### Biaxial strain in the (0001) plane needed to reach a target volume per atom in GaInN2 (P3m1)

We look for the biaxial strain in the (0001) plane at which the volume per atom of GaInN2 (P3m1) equals 13.04 Å³, allowing a tolerance of 0.04 Å³. The answer comes from calculations with PBEsol in VASP. For this question, results exist at -2, -1, 0, +1 and +2 % only.

Run one is made at 0 %. It gives 13.40 Å³. Because stretching a crystal usually gives it more volume, a result that is too high tells us which side to search on. The next run uses -1 % and gives 13.21 Å³. The last two results, joined by a straight line, reach the target at about -1.9 %. Taking the nearest available setting, -2 %, gives 13.02 Å³. The value is within the tolerance, which completes the search after three runs.

The table below lists every run described above, in the order in which it was carried out.

```
strain (%)  volume per atom (Å³)
0                          13.40
-1                         13.21
-2                         13.02
```